**Ionisation energy as a criterion for choosing among films that contain gallium**

The question considered here is which of 9 films that contain gallium has an ionisation energy of 6.90 eV, within 0.06 eV. The ionisation energy is calculated for one candidate at a time with PBE in SIESTA 5.4.2. The crystal structures had previously been relaxed with LDA, and these calculations were made on the relaxed structures. The table below gives, for each candidate, the band gap obtained in earlier calculations.

```
candidate          crystal structure    film  band gap (eV)
GaAlSb2(11-20)                   R3m   8.6 Å          0.678
Ga3AlAs4(010)                     Cm   5.9 Å          0.907
InGaZnO4(11-20)                  R3m   8.2 Å          1.621
AlGa4As3P2(11-20)                R3m   7.8 Å          1.089
GaAgO2(11-20)                   P3m1   6.2 Å          0.893
Ga2AsP(11-20)                    R3m   3.9 Å          1.732
Ga3As2N(11-20)                  P3m1   7.4 Å          0.966
Ga2O3(100)                      C2/m  11.8 Å          2.374
Ga2GeTe(11-20)                   R3m   8.3 Å          0.637
```

Earlier results for films that contain gallium show that those with a larger band gap mostly have a higher ionisation energy. This guides the choice of candidates.

GaAlSb2(11-20) is calculated first and gives 4.54 eV. A larger band gap is called for, as the last value was too low. For Ga2O3(100), with a band gap of 2.374 eV, the calculation gives 6.91 eV. Its value lies within the tolerance, and this crystal is accordingly the one that was sought. The search required two runs.